Looking through crystals that contain vanadium for the right density

Here is how I searched 13 crystals that contain vanadium for a density of 5.658 g/cm³, to within 0.200 g/cm³. Each candidate was calculated separately with PBE in VASP. The table below gives the mean atomic mass of each candidate, known before the search.

```
candidate      structure  mean atomic mass (u)
Ca2VMnO6          P4/mmm                 28.20
VSbC2             P6_3mc                 49.18
VAsO4               Cmcm                 31.64
TaNbVC2              R3m                 69.76
HfVSi4              Amm2                 56.96
VAlSiC               R3m                 29.50
VSe                 R-3m                 64.96
VNi3Si8             Cmmm                 37.64
V3Al3Bi2Sb            C2                 85.94
HfV2WSi4              Pm                 72.07
VPtSi       half-Heusler                 91.37
ZrVC2               R-3m                 41.55
ZrTi2VC4            Pmmm                 35.74
```

For crystals that contain vanadium, previous results suggest that a higher mean atomic mass tends to mean a higher density, and I picked candidates accordingly.

The first crystal I calculated was TaNbVC2, which gave 9.615 g/cm³. That was too high. I tried Ca2VMnO6 next, with a mean atomic mass of 28.20 u, which is lower, and found 4.298 g/cm³. Joining the last two results with a straight line, I expected the target at a mean atomic mass of roughly 38.83 u. So I took VNi3Si8 (37.64 u) and got 4.490 g/cm³. Too low. Next I took VSbC2, whose mean atomic mass is higher (49.18 u), and got 5.773 g/cm³. That makes this the crystal I was after, matching 5.658 g/cm³ closely enough.